# The biaxial strain in the (0001) plane at which SiGe (P3m1) reaches a target maximum zone-centre phonon frequency without LO shift

At which biaxial strain in the (0001) plane does the maximum zone-centre phonon frequency without LO shift of SiGe (P3m1) reach 406.0 cm⁻¹, within 0.4 cm⁻¹? PET-MAD-S 1.6 calculations in UPET 0.3.1 answer this. Runs are possible at 0, +1.5, +3 and +4.5 %, and at no other setting.

A first run at +1.5 % returns 408.2 cm⁻¹.

That is too high, and one run does not show which way to go, so we try +3 %. It gives 405.8 cm⁻¹.

The result meets the target 406.0 cm⁻¹ within the tolerance, and we stop here after two runs.